# Strain along [0001] under uniaxial stress and the mean nearest-neighbour distance of Na4HgP2 (R-3m)

This section determines the strain along [0001] under uniaxial stress at which Na4HgP2 (R-3m) has a mean nearest-neighbour distance of 2.6898 Å, within 0.0020 Å, using PET-OMat-S+D3(BJ) in UPET 0.3.1. Runs are restricted to -1.5, -0.75, 0, +0.75 and +1.5 %, and no intermediate settings can be computed.

With the first setting, 0 %, the value is 2.6700 Å. So far the value is too low. Since stretching a crystal usually moves its atoms apart, the next setting lies on the side that corrects this, and +0.75 % gives 2.6791 Å. From a linear estimate through the last two runs, the target lies at about +1.63 %. The closest setting, +1.5 %, gives 2.6886 Å. The target is reached at +1.5 %, with 2.6886 Å.